### Tuning the density of BN (P6_3/mmc) by biaxial strain in the (0001) plane

The question is which biaxial strain in the (0001) plane brings the density of BN (P6_3/mmc) to 2.376 g/cm³, with a tolerance of 0.010 g/cm³. It is answered with rev-vdW-DF2 calculations in Quantum ESPRESSO 7.5. Results can be obtained for -3, -2, -1 and 0 %, and for no setting in between or beyond.

The first run, at 0 %, gives 2.310 g/cm³.

The last result is too low. Given that stretching a crystal usually lowers its density, the search moves to −1 %. This setting yields 2.355 g/cm³.

The previous step did not go far enough, so −3 % is tried next, with the result 2.454 g/cm³.

The target lies between the results at −3 % and −1 %, so the next run is at −2 %. It gives 2.404 g/cm³.

Between −2 % and −1 % no further setting is available, and the target of 2.376 g/cm³ falls between their results. Neither is close enough. −1 % comes nearest with 2.355 g/cm³. A linear estimate puts the target at roughly −1.4 %.